Goal: a mean nearest-neighbour distance of 2.130 Å ± 0.002 Å for BaSrZrTiO6 (F-43m), by varying the biaxial strain in the (001) plane. Calculations: PBEsol, Quantum ESPRESSO. The available settings are -2.4, -1.6, -0.8 and 0 %, and no others.

At 0 %: 2.155 Å.
Stretching a crystal usually moves its atoms apart. With the value too high, the search moves to −1.6 %, which gives 2.130 Å.
The target of 2.130 Å is met within the tolerance, and the search stops here.